**Which of the crystals of space group R3m has the wanted bulk modulus**

Which of 14 crystals of space group R3m has a bulk modulus of 66.9 GPa, within 5.0 GPa? To find out, I calculated the bulk modulus for one candidate at a time. I used PET-OMat-S in UPET. For each candidate, the mean nearest-neighbour distance is already known from earlier work. The table shows these values.

| candidate | mean nearest-neighbour distance (Å) |
|---|---|
| V2NiRuSi2 | 2.399 |
| MgCuSe2 | 2.459 |
| Ga4InSb3P2 | 2.526 |
| SrSbH | 2.154 |
| CdHg6Te4Se3 | 2.787 |
| Cd5Te2S3 | 2.626 |
| Si5Sn2 | 2.438 |
| CdSnSbP | 2.621 |
| NbGaCS | 2.263 |
| Si6SnC7 | 1.906 |
| BaZn2Ni | 2.677 |
| AlIn4P5 | 2.513 |
| LuMnCoO4 | 1.994 |
| MgMnTe2 | 2.760 |

Earlier results for crystals of space group R3m show a trend. Those with a larger mean nearest-neighbour distance mostly have a lower bulk modulus. We use this to guide the choice.

1. The first candidate is NbGaCS. Its bulk modulus comes out as 97.8 GPa.
2. Since the value is too high, the search moves to a larger mean nearest-neighbour distance. The next candidate is Si5Sn2, with 2.438 Å. It gives 64.5 GPa.

The result lies within the tolerance. This crystal is the answer, found after two runs.